# Target mean nearest-neighbour distance for Zn2HgTe2Se (P3m1) through adjustment of the biaxial strain in the (10-10) plane

The target is a mean nearest-neighbour distance of 2.6167 Å for Zn2HgTe2Se (P3m1), with a tolerance of 0.0020 Å. We vary the biaxial strain in the (10-10) plane and calculate each setting with r2SCAN in the unnamed code. The choice is limited to 0, +1.5, +3 and +4.5 %. Runs at other settings are not possible.

The search begins at +1.5 %, with a result of 2.5968 Å.

The result so far is too low, and stretching a crystal usually moves its atoms apart. On that basis the search continues with +4.5 %, which returns 2.6160 Å. That is close enough to the target of 2.6167 Å, and the search stops after two runs.